At which biaxial strain in the (010) plane does the mean nearest-neighbour distance of ZrTa2Si6 (C222) reach 2.562 Å, give or take 0.002 Å? Calculations with PBE in GPAW can answer that. The choice is limited to the settings that can actually be calculated, namely -2.4, -1.6, -0.8 and 0 %.

The first run, at -1.6 %, gives 2.577 Å.

Physics gives a clear hint here, since stretching a crystal usually moves its atoms apart. As the value so far is too high, the next step is -2.4 %, which yields 2.561 Å.

That is close enough, and the search ends.